The aim is to find the biaxial strain in the (010) plane at which SiGe (Pmma) has a mean nearest-neighbour distance of 2.388 Å, to within 0.002 Å. Calculations use PBEsol in GPAW 26.7.0. Only the settings -3, -2, -1 and 0 % can be used.

First run: -1 %, giving 2.376 Å. The value so far is too low. Since stretching a crystal usually moves its atoms apart, the next setting is 0 %. It gives 2.388 Å. This is within the tolerance, so the search ends.